**Finding the biaxial strain in the (001) plane that gives SiGe5 (Imm2) the mean nearest-neighbour distance we want**

At which biaxial strain in the (001) plane does SiGe5 (Imm2) reach a mean nearest-neighbour distance of 2.4555 Å, within 0.0010 Å? We answer that by running optB86b-vdW calculations in VASP. Keep in mind that the choices are -0.75, 0, +0.75 and +1.5 %. We can't do a run at any other setting.

We start at 0 % and get 2.4482 Å.

So far the result is too low. The physics helps here: stretching a crystal usually moves its atoms apart. Following that, we pick +0.75 %, which comes out at 2.4559 Å. So we're within the tolerance, and that ends the search.